# Searching crystals that contain caesium for a target bulk modulus

We have 15 crystals that contain caesium and want one whose bulk modulus is 8 GPa, give or take 1 GPa. The bulk modulus is calculated with PBE in Quantum ESPRESSO, one candidate at a time.

The table below collects the formation energy of each candidate, taken from earlier calculations.

| candidate | structure | formation energy (eV/atom) |
|---|---|---|
| CsPbIF2 | P4/mmm | -1.934 |
| CsTlICl | P4mm | -1.388 |
| CsMnF3 | cubic perovskite | -2.549 |
| CsSrCl3 | Cmcm | -2.359 |
| Cs2Rb2PBr | R-3m | -0.735 |
| CsRbNa2H4O4 | Cm | -1.247 |
| CsPbCl3 | cubic perovskite | -1.577 |
| CsTlI2 | P-3m1 | -1.207 |
| Cs2SiF6 | Fm-3m | -3.159 |
| Cs2Ca2BrCl5 | I4/mmm | -2.298 |
| CsPbBr3 | cubic perovskite | -1.399 |
| CsRbSnI6 | F-43m | -1.035 |
| CsNaCl2 | R-3m | -1.869 |
| Cs2CdF4 | I4/mmm | -2.522 |
| CsRbClF | P4mm | -2.295 |

Among crystals that contain caesium, a higher formation energy has mostly gone with a lower bulk modulus in earlier results, so that is our guide here. Our first calculation, for CsRbNa2H4O4, gives 10 GPa. That is too high, so we moved to a crystal with a higher formation energy: CsTlI2, at -1.207 eV/atom. It gives 11 GPa. Contrary to the rule of thumb, CsTlI2 took us further from the target. Clearly the formation energy doesn't decide everything, and the search goes on. To bring the value down to the target, we chose a crystal with a higher formation energy, namely CsRbSnI6 at -1.035 eV/atom. The result is 8 GPa. This is the one we were looking for, found after three runs.